For La4MgS6O (P6_3mc), find the strain along [0001] under uniaxial stress that gives a mean nearest-neighbour distance of 2.569 Å, within 0.001 Å. Method MACE-MPA-0, program MACE 0.3.16. Settings other than 0, +1, +2 and +3 % cannot be run.

First run at 0 %: 2.560 Å. The value is too low. Since stretching a crystal usually moves its atoms apart, the next setting is +2 %, which gives 2.567 Å. A straight line through the last two results points to about +2.6 %. +3 % is the nearest setting and gives 2.570 Å. This is within tolerance, and the search ends after three runs.

All runs above are tabulated here in order of execution.

| strain (%) | mean nearest-neighbour distance (Å) |
|---|---|
| 0 | 2.560 |
| 2 | 2.567 |
| 3 | 2.570 |